# Using biaxial strain in the (001) plane to adjust the minimum direct gap of NaCl (rock salt)

Our task is to find the biaxial strain in the (001) plane that brings the minimum direct gap of NaCl (rock salt) to 5.214 eV, within 0.010 eV. Each trial is a calculation with LDA, run in SIESTA. The choice is restricted. Runs are possible at -1.5, -0.75, 0, +0.75 and +1.5 %, and not at values in between.

Our first run is at 0 %. It yields 5.163 eV. This falls short of the target. A single run cannot tell us which way to move, so we add a run at -0.75 %. It gives 5.213 eV. That is close enough to 5.214 eV, and we can stop here.